The task is to find which of 14 crystals of space group Fm-3m has a bulk modulus of 188 GPa, within 9 GPa. The bulk modulus is calculated one candidate at a time with PBEsol in VASP 6.6.1.

Here is the volume per atom of each candidate, taken from earlier calculations:

```
candidate   volume per atom (Å³)
Sr2ZrPdO6                  12.84
CrW3                       14.68
Sr2CaMoO6                  13.90
Ba2YTaO6                   14.98
SrCaTi2O6                  11.60
Ca3Al                      30.06
Cs2VPbBr6                  33.85
BaSrZr2O6                  14.43
Sr2TiSnO6                  12.61
Cs2SnBr6                   35.06
Fe3W                       11.96
Cs2LiGaCl6                 25.18
BaCaNb2O6                  13.07
CsBa3                      64.88
```

For crystals of space group Fm-3m, earlier results suggest a trend: the volume per atom and the bulk modulus tend to move in opposite directions, so those with a larger volume per atom mostly have a lower bulk modulus. This guides which one to pick.

The search begins with Ca3Al. Its bulk modulus is 28 GPa. The value is too low. Going to a smaller volume per atom leads to SrCaTi2O6 at 11.60 Å³, which gives 187 GPa. With 187 GPa, SrCaTi2O6 is close enough to 188 GPa. That makes two runs altogether.